We look among 11 crystals of three elements for one with a maximum zone-centre phonon frequency without LO shift of 284.72 cm⁻¹, to within 20.00 cm⁻¹. Each candidate is calculated separately with r2SCAN in the unnamed code.

Each candidate's mean atomic mass is known beforehand and appears in the table below.

```
candidate  structure  mean atomic mass (u)
SiGe3C2     P6_3/mmc                    45
Cd5Te2S3         R3m                    91
ZrTiSi2       Pmn2_1                    49
Al3InSb4        Amm2                    85
Al5GaAs6        P3m1                    55
Al12CuRu        Amm2                    35
Hf2GeSn          R3m                   137
LaAgO2      P6_3/mmc                    70
CdSiO3           R-3                    38
AlNi4Ge3       Im-3m                    60
TiPb2O6         C222                    62
```

For crystals of three elements, previous results indicate that the maximum zone-centre phonon frequency without LO shift mostly falls as the mean atomic mass rises: a higher mean atomic mass tends to mean a lower maximum zone-centre phonon frequency without LO shift. The choice of candidate follows this trend.

First up is CdSiO3, with a calculated maximum zone-centre phonon frequency without LO shift of 788.68 cm⁻¹. That is above the target, so the next candidate should have a higher mean atomic mass: Al3InSb4, whose mean atomic mass is 85 u. It gives 326.46 cm⁻¹. The last two results, joined by a straight line, indicate a mean atomic mass of about 89 u. The next candidate is therefore Cd5Te2S3, whose mean atomic mass of 91 u is closest, and the calculation gives 286.85 cm⁻¹. The calculation for Cd5Te2S3 gives 286.85 cm⁻¹, which meets the target. We stop here after three runs.